This problem asks for the biaxial strain in the (0001) plane that brings the volume per atom of Ga5As4P (R3m) to 23.13 Å³, within 0.03 Å³. Each run is a SevenNet-l3i5 calculation in SevenNet. Runs are possible at -1, -0.5, 0, +0.5 and +1 %, and at no intermediate or other setting.

At −0.5 %, the first calculation yields 22.95 Å³. With the value too low, the choice of the next setting follows from physics: stretching a crystal usually gives it more volume. The run at 0 % gives 23.11 Å³. The result agrees with the target of 23.13 Å³ within the tolerance, so the search is complete after two runs.